With PBE+D3(BJ) in the unnamed code, the change in volume per atom of 10 point defects in crystals that contain molybdenum is calculated in turn to find one within 0.080 % of 4.703 %. Earlier calculations give the distance to the site's neighbours of each candidate:

```
candidate   crystal structure                                                                defect  mean distance to neighbours (Å)
Mo2TeSe3                 P3m1  Sb-doped, −1.5% biaxial strain in the (0001) plane, cell of 54 atoms                            2.735
Mo4Te3S5                 P3m1                                            Se-doped, cell of 48 atoms                            2.548
WMoSe2S2                P-6m2                                            As-doped, cell of 24 atoms                            2.535
TaMo3Se2S6                 Pm                                            Cl-doped, cell of 24 atoms                            2.487
ReMo3S8                  Imm2                                                              12.5% Sb                            2.745
WMo3S8                   Pmm2                                            Se-doped, cell of 24 atoms                            2.526
TaW2MoS8                 Pmm2                                             V-doped, cell of 48 atoms                            2.359
NbW2MoSe8                P3m1                                            In-doped, cell of 48 atoms                            2.672
TiPdMoS6                   Cm                                            Se-doped, cell of 27 atoms                            2.626
NbMoSeS3                 P3m1                                            Br-doped, cell of 24 atoms                            2.607
```

In earlier results for point defects in crystals that contain molybdenum, distance to the site's neighbours and change in volume per atom mostly rise together, a larger distance to the site's neighbours coming with a larger change in volume per atom. The next candidate is chosen accordingly.

The first result, for Se-doped TiPdMoS6, is 0.817 %.

The value is too low, so ReMo3S8 with 12.5% Sb is tried next for its larger distance to the site's neighbours of 2.745 Å. It gives 4.703 %.

The search therefore ends here with the crystal sought.